Locating a wanted mean nearest-neighbour distance among crystals of four elements

Among 13 crystals of four elements, the aim is to find a crystal with a mean nearest-neighbour distance of 2.34 Å, within 0.05 Å. The calculations use PBEsol in GPAW 26.7.0 and treat one candidate at a time. The candidates are listed below together with their known mean atomic masses.

```
candidate	structure	mean atomic mass (u)
TlSbPBr	R3m	109.3
ScAlInN3	Imm2	38.1
CdPbS2O6	Pm	48.0
BaAl2PbO6	P4/mmm	49.4
SrLi2Ta2Te7	I4/mmm	113.0
LaLuSi2O7	C2	43.8
TaWMo2P4	P-6m2	85.1
ZrTaZnPd	P4mm	111.0
Ti2INF2	Pmmm	45.8
Al4CoNi2Cu	Pmmm	43.5
NaCaLaBr6	P312	75.7
VW3CN3	P3m1	82.1
Mg2GeH2O5	Imm2	20.3
```

In earlier results for crystals of four elements, a larger mean nearest-neighbour distance is mostly found together with a higher mean atomic mass. This helps in picking the next candidate.

Starting with ZrTaZnPd, the calculation gives 2.79 Å. This is above the target, and TaWMo2P4 is chosen next for its lower mean atomic mass of 85.1 u. It yields 2.37 Å. The search ends here, as this crystal is the one that was looked for.